Adjusting pressure to reach a target lattice parameter c for MgTiO3 (R-3)

Using PET-OMAD-S+D3(BJ) in UPET 0.3.1, I search for the pressure that gives MgTiO3 (R-3) a lattice parameter c of 13.642 Å, with a tolerance of 0.020 Å. The workflow only runs at a fixed set of settings, so I can choose among 0, 3, 6 and 9 GPa and no other values.

Starting at 0 GPa, I get 13.709 Å. So far the result has been too high. Pressure usually shortens the lattice parameters, which is why I chose 6 GPa for the next run. The result was 13.503 Å. Drawing a straight line through the last two points, I expect the target at about 2.0 GPa. The run at 3 GPa, the nearest setting, gives 13.603 Å. The search ends without a match. The target of 13.642 Å lies between the results for 0 GPa and 3 GPa, two neighbouring settings, but neither result is within the tolerance. The closest is 3 GPa, with 13.603 Å. A straight line between the two results reaches the target at about 1.9 GPa.